This section follows a search for the pressure at which the lattice parameter c of ScNbFe4 (P-6m2) equals 7.882 Å within 0.007 Å, using PBE in GPAW 26.7.0. The calculations can only be run at the following settings: 0, 2.5, 5 and 7.5 GPa.

At 0 GPa, the starting point, the result is 7.943 Å. As pressure usually shortens the lattice parameters, and the present value is too high, the search moves towards 5 GPa. With this setting we obtain 7.867 Å. With the target between the values at 0 GPa and 5 GPa, the next setting is 2.5 GPa, between the two, and the result is 7.902 Å. The settings 2.5 GPa and 5 GPa are neighbours in the available range, and the target of 7.882 Å lies between their results, yet neither result falls within the tolerance. The closer of the two is 5 GPa, with 7.867 Å. A straight line between the two results reaches the target at about 3.9 GPa.

All of the runs discussed so far are collected in the following table in the order they were carried out.

| pressure (GPa) | c (Å) |
|---|---|
| 0 | 7.943 |
| 5 | 7.867 |
| 2.5 | 7.902 |